### Finding the biaxial strain in the (001) plane that gives CrAlCo2 (Heusler) the right volume per atom

At what biaxial strain in the (001) plane does CrAlCo2 (Heusler) arrive at a volume per atom of 11.762 Å³, give or take 0.010 Å³? The search below answers this with PET-OMat-S calculations in UPET. Runs are available at 0, +0.8, +1.6 and +2.4 % and at no other settings.

The first run, at 0 %, gives 11.607 Å³. It is known that stretching a crystal usually gives it more volume. Since the value found so far is too low, the search shifts accordingly to +0.8 %, where the result is 11.683 Å³. A straight line through the last two runs reaches the target at about +1.63 %. The nearest available setting is +1.6 %, which gives 11.764 Å³. The result sits close enough to the target to count as a hit, and the search finishes after three runs.